# Screening crystals that contain copper by elastic constant C44

Using the unnamed code at the PBEsol level, we looked for a crystal among 14 crystals that contain copper whose elastic constant C44 is 30.8 GPa, within 3.0 GPa, one calculation at a time.

The volume per atom of each candidate is already known from earlier calculations:

```
candidate,structure,volume per atom (Å³)
Ta2Al5Cu,P4/mmm,15.37
LiCuBrCl,P3m1,20.83
In2CuAsSe2,I-4m2,25.44
AlCu2Mo,F-43m,13.25
MgCu3Se2S2,P3m1,19.54
Al2CuAgTe4,I-42m,28.29
InNi2Cu,P4/mmm,12.76
AlCu6Rh,P-6m2,11.97
NiCu2Ag,I4/mmm,12.39
NaCuSi,P6_3/mmc,19.55
CuAu2Sn3,P-3m1,21.09
Ni2CuSn3,R-3c,17.18
Li2CuPS4,I-4,18.25
Ga2CoCu,Heusler,12.19
```

The choice is guided by earlier results for crystals that contain copper: in these, a larger volume per atom usually comes with a lower elastic constant C44.

We began with AlCu2Mo, which gives 75.8 GPa.

Above the target, hence a larger volume per atom: NaCuSi, with 19.55 Å³, gives 20.4 GPa.

Linearly, the target should lie at a volume per atom of about 18.37 Å³. The nearest remaining crystal is Li2CuPS4 (18.25 Å³), which gives 30.4 GPa.

This crystal matches the target of 30.8 GPa, and the search stops.